Goal: a minimum direct gap of 1.96 eV for WSeS (single layer), within 0.03 eV, by adjusting the biaxial strain in its plane. Calculations: PBE, GPAW. The only settings available for runs are -2, -1, 0, +1 and +2 %.

I began with 0 % and got 1.70 eV. Since the result is too low and I could not yet tell which way to move, I tried −1 %: 1.84 eV. Drawing a straight line through the last two results puts the target near −1.9 %. So next is −2 %, giving 1.98 eV. This lies within the tolerance, which ends the search after three runs.

Below is the full list of runs, in the same order as I carried them out.

| strain (%) | minimum direct gap (eV) |
|---|---|
| 0 | 1.70 |
| −1 | 1.84 |
| −2 | 1.98 |